At which share of Fe replaced by Co does the lattice parameter a of TiFe (CsCl type) reach 2.9617 Å, within 0.0020 Å? Calculations with PBE in the unnamed code answer this. Calculations can be done for 0, 25, 50, 75 and 100 % and for no other setting.

A run at 75 % comes first. It gives 2.9785 Å. This lies above the target. A second run at 25 % should show which way to go. It yields 2.9612 Å. The result lies within the tolerance. No further runs are needed.